# Finding the biaxial strain in the (0001) plane at which Ti2Si3C5 (R3m) reaches a target volume per atom

For Ti2Si3C5 (R3m), the biaxial strain in the (0001) plane is sought at which the volume per atom equals 11.4 Å³ to within 0.1 Å³. The runs use MACE-MPA-0 in MACE. Calculations can be done at -1.5, 0, +1.5 and +3 % and at no other setting.

At 0 %, the first run gives 11.7 Å³. It is known that stretching a crystal usually gives it more volume. With the current value too high, the search continues at -1.5 %, which yields 11.4 Å³. The result lies close enough to 11.4 Å³, so the search stops after two runs.